For SiC (P6_3mc), the density depends on the biaxial strain in the (10-10) plane. The aim is a density of 3.27 g/cm³, within 0.01 g/cm³. We calculate it with PET-MAD-S 1.6 in UPET 0.3.1. The choice of setting is limited. A run can be made at -1, -0.5, 0, +0.5 and +1 % only.

The first setting is 0 %. It gives 3.22 g/cm³.
So far the result is too low. It is known that stretching a crystal usually lowers its density. The search therefore moves to -1 %. The value there is 3.27 g/cm³.
That value falls within the tolerance, and the search stops here.